### Mean nearest-neighbour distance of GaAlP2 (P-4m2) as a function of strain along [100] under uniaxial stress

For GaAlP2 (P-4m2), which strain along [100] under uniaxial stress gives a mean nearest-neighbour distance of 2.3658 Å? Within 0.0002 Å is close enough. Calculations with PBEsol in ABINIT will tell. Calculations can be run at -1.5, 0, +1.5 and +3 %, and at no other setting.

At 0 %, the starting point, the value is 2.3638 Å. So far the value is too low. Since stretching a crystal usually moves its atoms apart, the search moves to +3 %. The result is 2.3659 Å. That lies within the tolerance. The search is complete after two runs.